We look for a crystal among 14 crystals that contain sodium whose volume per atom is 16.6 Å³, within 0.7 Å³. The volume per atom is calculated with PET-OMat-S, using UPET, for one candidate after the other. Before the search begins, the mean atomic mass is known for every candidate. The table lists these values.

```
candidate           mean atomic mass (u)
Na6TeSCl2 (C2)                     36.85
NaVO2 (C2/m)                       26.48
Na3P (Fm-3m)                       24.99
NaAlO2 (Pna2_1)                    20.49
Na5Br2Cl3 (Immm)                   38.11
Na2FeCoF6 (C2/m)                   27.47
Na2MgSn (P6_3/mmc)                 47.25
NaGa2CuTe4 (I-42m)                 92.05
NaBr (rock salt)                   51.45
NaCrS2 (R-3m)                      34.78
NaS (P-62m)                        27.52
Na2F (CdI2 type)                   21.66
NaCrF3 (Cmcm)                      26.40
Na3VO4 (I-42m)                     22.99
```

In earlier results for crystals that contain sodium, the mean atomic mass and the volume per atom mostly rise together, so a higher mean atomic mass points to a larger volume per atom. This guides the choice.

We begin with NaGa2CuTe4. Its volume per atom comes out as 31.6 Å³. Too high. The next choice is NaBr, with a lower mean atomic mass of 51.45 u, and it yields 27.5 Å³. The value lies above the target. We therefore choose a crystal with a lower mean atomic mass, namely Na3VO4 (22.99 u), which gives 15.5 Å³. Drawing a straight line through the previous two points, the target should be near a mean atomic mass of 25.60 u. The nearest remaining candidate is Na3P, at 24.99 u, which gives 21.4 Å³. The search ends without finding the crystal. As the rule guiding the search and the results so far suggest, its mean atomic mass should be between 22.99 u and 24.99 u. No candidate that has not yet been tried lies in this interval. Of the crystals computed, Na3VO4 gave the closest value, 15.5 Å³.